Among 9 crystals of three elements, we look for one with a minimum direct gap of 1.02 eV, within 0.10 eV. Each candidate is calculated in turn with HSE06 in VASP 6.6.1. The geometries come from an earlier relaxation with r2SCAN. The candidates and their known mean atomic masses are as follows.

| candidate | structure | mean atomic mass (u) |
|---|---|---|
| TiMnO3 | R-3 | 30.2 |
| InSiP | R3m | 58.0 |
| In3SbP2 | Imm2 | 88.0 |
| SrTiO3 | P2_1/m | 36.7 |
| Mg3SiSe | P3m1 | 36.0 |
| In3P2N | I-4m2 | 70.1 |
| AgBiO2 | R-3m | 87.2 |
| MoSiGe | P3_212 | 65.6 |
| MgHg4Te5 | I-4m2 | 146.5 |

Earlier results for crystals of three elements show that those with a higher mean atomic mass mostly have a smaller minimum direct gap. This guides the choice among the candidates. The first candidate is TiMnO3, with a minimum direct gap of 3.46 eV. Too high. The next candidate should have a higher mean atomic mass, so we take In3P2N (70.1 u). Its result is 0.34 eV. The last two results, joined by a straight line, reach the target at a mean atomic mass of about 61.4 u. Next comes InSiP, the closest left at 58.0 u, which gives 1.54 eV. Based on a straight line through the last two values, the target lies at a mean atomic mass of approximately 63.2 u. The closest candidate not yet calculated is MoSiGe, at 65.6 u, and its result is 0.97 eV. This result lies within the tolerance, which identifies the crystal being searched for.